The task is to determine the strain along [11-20] under uniaxial stress that brings the minimum direct gap of InNO4 (P3_221) to 3.765 eV ± 0.005 eV, by calculations with HSE06@PBE in GPAW. All structures had been relaxed with PBE before these calculations. Calculations are available only at -3, -2, -1 and 0 %.

Starting at -3 %, the calculation returns 3.837 eV.

A value too high at the extreme setting leaves settings on one side only. Of these, -2 % comes next. Its result is 3.802 eV.

By a linear estimate from the two most recent runs, the target lies at about -0.9 %. At -1 %, the nearest available setting, the result is 3.767 eV.

This meets the tolerance. The search is complete.

The table gives every run in order of execution.

\begin{tabular}{lr}
\hline
strain (\%) & minimum direct gap (eV) \\
\hline
-3 & 3.837 \\
-2 & 3.802 \\
-1 & 3.767 \\
\hline
\end{tabular}